# Which biaxial strain in the (001) plane gives Hf4CN3 (C2/m) the wanted in-plane stress

Calculations with CHGNet 0.3.0 in the chgnet package serve to determine the biaxial strain in the (001) plane at which Hf4CN3 (C2/m) reaches an in-plane stress of 3.3 GPa, within 1.0 GPa. Calculations can be carried out only at the following settings: -3, -1.5, +1.5 and +3 %.

A first run at -3 % yields -10.7 GPa. Physically, more stretching needs more tensile stress. The value so far being too low, the next run uses -1.5 % and produces -4.8 GPa.

The last two runs, joined by a straight line, put the target near +0.6 %. +1.5 % is the closest available setting and gives 3.9 GPa. That result lies within the tolerance, so the search stops here after three runs.